# Dependence of the density of NbGe2B (R3m) on pressure

At which pressure does NbGe2B (R3m) reach a density of 7.8 g/cm³, within 0.1 g/cm³? This is determined by calculations with PBEsol in VASP. No runs are provided outside the set 0, 5, 10, 15 and 20 GPa.

At 0 GPa, the first calculation yields 6.9 g/cm³. Value so far: too low. Physically, pressure raises the density. The search therefore moves to 10 GPa, with the result 7.4 g/cm³. A linear estimate based on the last two runs gives 18.0 GPa. The closest available setting is 20 GPa. It yields 7.8 g/cm³. The result matches 7.8 g/cm³ within the tolerance. The search ends after three runs.